Biaxial strain in the (001) plane as a route to a target mean nearest-neighbour distance in TiMnPb2O6 (P4/mmm)

Calculations with PBE in VASP are used to find the biaxial strain in the (001) plane at which TiMnPb2O6 (P4/mmm) has a mean nearest-neighbour distance of 2.098 Å. A deviation of up to 0.001 Å is accepted. Runs can only be done at -2, -1, 0, +1 and +2 %.

A first run at -2 % gives 2.085 Å. So far the result is too low. It is known that stretching a crystal usually moves its atoms apart. This points to 0 % as the next setting, which gives 2.098 Å. This result is close enough to the target, so no further run is needed.